At which thickness of a film with (10-10) faces does the minimum direct gap of Rb2SnF6 (P-3m1) reach 4.94 eV, within 0.01 eV? This is answered with LDA calculations in SIESTA. The crystal structures were relaxed beforehand with PBE. Runs are available only at 5.4, 10.7, 16.1 and 21.4 Å.

Run 1 at 10.7 Å yields 5.06 eV. Too high. With one run the direction is unknown, so a second run is made at 5.4 Å: 5.15 eV.

Wrong direction. The next run, at 16.1 Å, gives 4.94 eV. This meets the target of 4.94 eV within tolerance, so no further runs are needed.